Screening crystals of space group P3m1 for a target value of effective hole mass

The task is to find one of 12 crystals of space group P3m1 whose effective hole mass is 3.55 mₑ, within 0.08 mₑ. The effective hole mass is obtained from calculations with PBEsol in Quantum ESPRESSO 7.5, made for a single candidate at a time. The band gap of each candidate is already known from earlier calculations and is listed in the following table.

```
candidate   band gap (eV)
YScO3                 3.7
ScAl3N4               3.0
TiGeC2                1.3
Sc2AlInN4             1.7
CaBeSeS               1.6
Al3InAs2P2            0.8
MgCd2Te3              1.0
Al5Ga5C6N2            0.6
KAgB2H8               3.2
Mg4SiGeO8             3.9
MgBeCdS3              2.1
Si3SnO8               3.2
```

The candidates are chosen with a rule drawn from earlier results for crystals of space group P3m1, in which those with a larger band gap have mostly shown a larger effective hole mass.

1. The first candidate is ScAl3N4, whose effective hole mass comes out as 1.36 mₑ.
2. Being too low, this points towards a larger band gap. The candidate Mg4SiGeO8, with a band gap of 3.9 eV, gives 3.57 mₑ.

This is the crystal that was sought, and the search ends here.